**The biaxial strain in the (001) plane that gives Ta3Nb4N7 (I4/mmm) a chosen volume per atom**

The task is to find a biaxial strain in the (001) plane for Ta3Nb4N7 (I4/mmm). At that biaxial strain in the (001) plane, the volume per atom should be 10.692 Å³, within 0.020 Å³. Calculations with PBE in VASP answer this. The settings at which a calculation may be performed are restricted to -3, -2, -1 and 0 %.

The first result is 10.817 Å³. It comes from the run at 0 %.

So far the result was too high. It is known that stretching a crystal usually gives it more volume. That pointed to -2 % as the next setting. The run gave 10.543 Å³.

The last two runs give a straight line. That line hits the target at roughly -0.9 %. So the next run is at -1 %. It yields 10.685 Å³.

This result is within the tolerance. In total the search used three runs.

The table below lists every run. The runs appear in the order in which they were made.

| strain (%) | volume per atom (Å³) |
|---|---|
| 0 | 10.817 |
| -2 | 10.543 |
| -1 | 10.685 |